## A search among crystals of space group P3m1 for a given mean nearest-neighbour distance

Which of 13 crystals of space group P3m1 has a mean nearest-neighbour distance of 2.18 Å, within 0.03 Å? The mean nearest-neighbour distance is calculated for one candidate at a time with PET-OMat-S in UPET. The mean atomic mass of each candidate is listed below. These values are already known.

| candidate | mean atomic mass (u) |
|---|---|
| ZrNb2Mo3N6 | 54.1 |
| Al6SbP5 | 36.5 |
| ZnCuO2 | 40.2 |
| Hg2Pb2SeS3 | 123.8 |
| Zr2WMo3N6 | 61.5 |
| AlPbP | 88.4 |
| Co5Ir5Ru2 | 121.5 |
| Na2LiBr2Cl | 41.4 |
| In6PN5 | 65.8 |
| NbWMo2Si2C2 | 68.6 |
| VMnSbAs | 75.6 |
| AlBN2 | 16.5 |
| MgHg5Te3Se3 | 137.2 |

The candidates are crystals of space group P3m1. In earlier results for such crystals, a higher mean atomic mass mostly went with a larger mean nearest-neighbour distance. This rule guides the search. The search starts with ZnCuO2. The result is 1.97 Å. That is too low. The next candidate has a higher mean atomic mass. It is Zr2WMo3N6, at 61.5 u, and it gives 2.20 Å. This crystal meets the target of 2.18 Å. The search stops here.